A target mean nearest-neighbour distance among crystals of three elements

We look for a mean nearest-neighbour distance of 1.71 Å, within 0.05 Å, among 14 crystals of three elements. The candidates are calculated one after the other with rVV10, run in the unnamed code. We start from what is known. The following table lists the mean atomic mass of each candidate.

```
candidate	mean atomic mass (u)
Ti2Se2C (I4/mmm)	53
Hf2TeS3 (P3m1)	97
Ga2InAs3 (I-4m2)	80
W4Te3S5 (Cm)	107
GeSn6C5 (P3m1)	70
Sb4Te5Se (Cm)	120
TiFeCl6 (R3)	40
Al4BiSb3 (I4mm)	85
CoBN2 (P-6m2)	24
ZrMoTe4 (P2_1/m)	116
GeSnO2 (Cm)	56
NaInS (Pma2)	57
Ti2CS2 (I4/mmm)	34
SiGeO4 (I4_1/a)	27
```

For crystals of three elements, earlier results suggest a pattern. Where the mean atomic mass is higher, the mean nearest-neighbour distance is mostly larger as well. We let this guide the search. We start the search with Ga2InAs3 and obtain 2.54 Å. Too high. To bring the value down, we move to a lower mean atomic mass. The next candidate is CoBN2 with 24 u, and it gives 1.64 Å. A straight line through the last two results puts the target at a mean atomic mass of about 28 u. Of the crystals left, SiGeO4 comes nearest, with 27 u. It gives 1.68 Å. This crystal meets the target of 1.71 Å. The search took three runs.